## Finding the pressure that gave Pd (fcc) a set volume per atom

Calculations with EAM in LAMMPS were used to find the pressure that brought the volume per atom of Pd (fcc) to 14.17 Å³, within 0.06 Å³. The runs were limited to 0, 5, 10, 15 and 20 GPa. No other settings were possible.

Started at 0 GPa. Result: 14.72 Å³. So far the result was too high. It is known that pressure lowers the volume per atom. On that basis 10 GPa was chosen next. It gave 14.06 Å³.

Target bracketed by 0 GPa and 10 GPa. Next run at 5 GPa, in between: 14.37 Å³. Between the neighbouring settings 5 GPa and 10 GPa the result crossed the target, 14.17 Å³, but neither run landed within the tolerance. Best result: 10 GPa, giving 14.06 Å³. A straight-line estimate placed the target near 8.2 GPa.